The aim is to establish, by PBEsol calculations in VASP, the share of As replaced by N at which the Debye temperature of AlAs (zinc blende) equals 902.6 K to within 30.0 K. For this study, calculations are possible at 0, 25, 75 and 100 % and at no other setting.

We began at 25 %, which gives 432.3 K. This is too low, and a single run does not show which way to go, so a second run was made at 100 %. It gives 917.3 K. This meets the target of 902.6 K within tolerance. The search is complete after two runs. By interpolation between the runs, the value would be exactly 902.6 K at roughly 97.7 %.